Si11Ge5 (Pm): biaxial strain in the (010) plane needed for a given mean nearest-neighbour distance

Si11Ge5 (Pm), mean nearest-neighbour distance. Want 2.340 Å, within 0.002 Å. Will scan biaxial strain in the (010) plane. r2SCAN calculations in VASP. Settings are limited to -2, -1, 0, +1 and +2 %. Other values cannot be run.

First calculation at -1 % gives 2.355 Å. So far the value is too high. We know that stretching a crystal usually moves its atoms apart. That points to -2 %, which gives 2.341 Å. Close enough to 2.340 Å. Search done after two runs.